Among 9 films that contain germanium, we seek one with a minimum direct gap of 2.20 eV (within 0.06 eV). Candidates are calculated singly, with PBE in VASP, until one meets this. For each candidate, the mean nearest-neighbour distance is already known from previous calculations. These values are collected below.

```json
[
  {"candidate": "GeSn2Te2Se(11-20)", "crystal structure": "P3m1", "film": "4.3 Å", "mean nearest-neighbour distance (Å)": 2.7911},
  {"candidate": "Sc2GeTe2Se2(100)", "crystal structure": "Imm2", "film": "8.5 Å", "mean nearest-neighbour distance (Å)": 2.6814},
  {"candidate": "MgGeN2(010)", "crystal structure": "Pna2_1", "film": "10.0 Å", "mean nearest-neighbour distance (Å)": 1.8924},
  {"candidate": "GeSnO4(001)", "crystal structure": "I4_1/a", "film": "8.2 Å", "mean nearest-neighbour distance (Å)": 1.8544},
  {"candidate": "Si3GeO8(010)", "crystal structure": "Cmmm", "film": "9.1 Å", "mean nearest-neighbour distance (Å)": 1.7675},
  {"candidate": "ZnGeN2(100)", "crystal structure": "Pna2_1", "film": "8.3 Å", "mean nearest-neighbour distance (Å)": 1.8507},
  {"candidate": "Sc2GeTe4(100)", "crystal structure": "I-4m2", "film": "8.9 Å", "mean nearest-neighbour distance (Å)": 2.8167},
  {"candidate": "Ge4SnTe4S(11-20)", "crystal structure": "R3m", "film": "6.3 Å", "mean nearest-neighbour distance (Å)": 2.6537},
  {"candidate": "Si2GeSnC2(010)", "crystal structure": "Cm", "film": "7.0 Å", "mean nearest-neighbour distance (Å)": 1.9789}
]
```

The choice is guided by earlier results for films that contain germanium, in which those with a larger mean nearest-neighbour distance mostly have a smaller minimum direct gap.

Starting with Sc2GeTe4(100), we obtain a minimum direct gap of 0.69 eV.

The result is below the target. We therefore move to a smaller mean nearest-neighbour distance and take Si3GeO8(010) (1.7675 Å), which gives 2.18 eV.

This crystal is therefore the one we were looking for, and no further candidates need checking.